The task is to find, among 10 selenium-doped crystals, a crystal whose change in volume per atom is −1.17 % within 0.20 %. The calculations use r2SCAN+rVV10 in the unnamed code. They are done one candidate at a time. The distance to the site's neighbours of every candidate is known from earlier calculations. Here they are.

| candidate | crystal structure | defect | mean distance to neighbours (Å) |
|---|---|---|---|
| SnS2 | CdI2 type | Se-doped, cell of 27 atoms | 2.546 |
| PbO2 | Pa-3 | Se-doped, cell of 24 atoms | 2.598 |
| LiCl | Immm | Se-doped, +1.5% biaxial strain in the (110) plane, cell of 54 atoms | 2.645 |
| SrTiO3 | I4/mcm | Se-doped, cell of 40 atoms | 2.001 |
| InSb | zinc blende | Se-doped, cell of 32 atoms | 2.784 |
| RbSn2AsBr2 | P-6m2 | Se-doped, cell of 24 atoms | 3.242 |
| Sb2S3 | Pnma | Se-doped, cell of 40 atoms | 2.801 |
| Sc2Ge2O7 | C2/m | Se-doped, cell of 33 atoms | 2.216 |
| YVO4 | I4_1/a | Se-doped, cell of 24 atoms | 2.267 |
| YScPt2Bi2 | P-4m2 | Se-doped, cell of 24 atoms | 2.782 |

The trend holds within selenium-doped crystals. Earlier results link a larger distance to the site's neighbours to a smaller change in volume per atom in most cases. So the distance to the site's neighbours guides the choice. Starting with Se-doped Sb2S3, we obtain −0.32 %. Too high. The next choice is Se-doped RbSn2AsBr2, whose distance to the site's neighbours is larger, at 3.242 Å. Its result is −1.05 %. That crystal meets the target of −1.17 %. The search ends after two runs.